This search asks at which strain along [100] under uniaxial stress PbSbS2Br (C2/m) reaches a volume per atom of 27.541 Å³, within 0.020 Å³. VASP with PBEsol supplies the values. Only the settings -1, 0, +1 and +2 % are available for a run, and the search stays within them.

The search begins at +2 %, which gives 27.765 Å³. At this point the value is too high. The next run uses +1 %, because stretching a crystal usually gives it more volume, and it gives 27.653 Å³. From a straight line through the last two points, the target lies at about 0.0 %. The nearest setting, 0 %, gives 27.545 Å³. With 27.545 Å³ at 0 %, the result lies close enough to 27.541 Å³, and the search ends after three runs.